### Searching crystals of space group C222 for a target band gap

Using HSE06@PBE in GPAW 26.7.0, we work through 10 crystals of space group C222, one at a time, in search of a band gap of 3.673 eV within 0.200 eV. The calculations start from crystal structures relaxed with PBEsol.

Each candidate comes with a known mean atomic mass, collected in the table below.

```
candidate       mean atomic mass (u)
GeC2O6                         21.41
In6AsP5                        76.56
Al6AsP5                        32.64
SnC2O6                         26.53
Al3AsP2                        36.30
Rb3Ga4TlTe4Se4                 97.87
Al2SbAs                        62.66
MgZn2S3                        41.87
ZrGe2O6                        36.94
SiC2O6                         16.46
```

Earlier results for crystals of space group C222 show that those with a higher mean atomic mass mostly have a smaller band gap. This guides the choice of candidates. The search starts at ZrGe2O6, whose band gap is 5.975 eV. This is too high, so we turn to a crystal with a higher mean atomic mass: Al2SbAs, with 62.66 u, which gives 1.718 eV. A linear estimate from the last two results places the target near a mean atomic mass of 50.85 u. The nearest remaining candidate is MgZn2S3 (41.87 u), which yields 3.657 eV. This crystal is the one the search looks for, so it ends here.